This search goes through 13 crystals that contain tantalum one at a time, calculating the shear modulus with PET-OMat-S in UPET 0.3.1, until one reaches 134.05 GPa within 3.00 GPa.

The table below gives the formation energy of every candidate, taken from earlier calculations.

```
candidate          formation energy (eV/atom)
Ta5SiB2 (I4/mcm)                       -0.669
TaAlRu2 (Heusler)                      -0.722
Ta3Nb4N7 (I4mm)                        -0.980
TiTaCoRu (Pmmm)                        -0.388
TiTa2Al9 (Fmmm)                        -0.348
TiTaNb4N6 (P3m1)                       -1.059
Ta3Si5Ge (Cm)                          -0.346
TaAlGa2 (I-4m2)                        -0.237
TaAl10Cu (R-3)                         -0.066
ScTaPd6 (P4/mmm)                       -0.683
TaNbWSi6 (P2)                          -0.428
Ta3Cr3N4 (P4mm)                        -0.747
TaNb2CN2 (Imm2)                        -0.865
```

For crystals that contain tantalum, earlier data show a lower shear modulus mostly accompanying a higher formation energy. That trend informs which candidate comes next. First up is Ta3Si5Ge, which gives 112.43 GPa. Since that is too low, TaNbWSi6 is run next for its lower formation energy (-0.428 eV/atom). It gives 134.08 GPa. This crystal is the one sought, and the search ends.